## Searching films with (100) faces for a wanted ionisation energy

To find which of 12 films with (100) faces comes within 0.10 eV of an ionisation energy of 8.34 eV, I ran PBEsol in ABINIT for one candidate at a time. Below is the band gap of each candidate, taken from earlier calculations.

```
candidate      crystal structure                    film  band gap (eV)
SiGeO4(100)                 P2_1                   4.4 Å           4.24
Al2GaAs3(100)              I-4m2                   6.0 Å           0.21
AlGa2P3(100)                Imm2                   5.8 Å           0.35
AlPO4(100)                   I-4                  10.1 Å           3.87
AlGaO3(100)                 C2/m                  17.7 Å           3.21
BaHCl(100)                     –  9 Å, Ba at the surface           3.50
TeSe(100)                     C2                  22.3 Å           0.25
Ga5SbP4(100)               I-4m2                   7.9 Å           0.47
Sc2O3(100)                  C2/m                  10.8 Å           3.42
Sc2GeS4(100)               I-4m2                   5.2 Å           0.97
Ga2O3(100)                  C2/m                  11.9 Å           2.23
HfTiO4(100)                   C2                   9.7 Å           3.06
```

For films with (100) faces, earlier results show a higher ionisation energy mostly in those with a larger band gap. The search follows this. I started with Al2GaAs3(100). Its ionisation energy comes out as 5.26 eV. Since the value is too low, the next choice is BaHCl(100), whose band gap is larger at 3.50 eV. The result is 4.81 eV. Against the rule of thumb, BaHCl(100) moved the value away from the target. The band gap evidently does not decide alone. I continued from there. Since the value is too low, the next choice is SiGeO4(100), whose band gap is larger at 4.24 eV. The result is 8.38 eV. This is the crystal in question. The search is finished after three runs.